Among 13 films with (010) faces, which one has an ionisation energy of 3.87 eV, to within 0.10 eV? Candidates are calculated one after the other with PBE0@PBE in GPAW. All calculations were performed on structures that had been relaxed beforehand with LDA. Values of the band gap from earlier calculations are available for each candidate and are shown in the table below.

| candidate | crystal structure | film | band gap (eV) |
|---|---|---|---|
| MgZn2S3(010) | – | 12 Å, S at the surface | 4.616 |
| ZrHfO4(010) | Pmmn | 3.5 Å | 6.236 |
| MgZn2SeS2(010) | – | 12 Å, Se at the surface | 4.063 |
| Ta2O5(010) | Cmmm | 6.5 Å | 4.493 |
| Si2GeN4(010) | P2_1/m | 4.4 Å | 2.684 |
| ZrO2(010) | P2_1/c | 7.8 Å | 4.186 |
| ZnCdHgS3(010) | Imm2 | 5.9 Å | 3.123 |
| GeSe2(010) | Fdd2 | 21.3 Å | 3.083 |
| Li2TaNbN4(010) | C2/m | 7.6 Å | 2.443 |
| ZnCd2Te2Se(010) | Imm2 | 8.7 Å | 2.695 |
| SrLiSb(010) | Pnma | 4.7 Å | 1.936 |
| ZnCd2Te2S(010) | Imm2 | 8.6 Å | 2.534 |
| SnSiO4(010) | Cmmm | 6.4 Å | 4.306 |

Earlier results for films with (010) faces show that those with a larger band gap mostly have a higher ionisation energy. This relation is used to guide the choice of candidates. The first candidate is ZnCd2Te2Se(010), whose ionisation energy comes out as 6.00 eV. This is too high, so a crystal with a smaller band gap is chosen next: SrLiSb(010), with a band gap of 1.936 eV. It gives 3.92 eV. With this result the search is complete after two runs. The crystal matches 3.87 eV within the tolerance.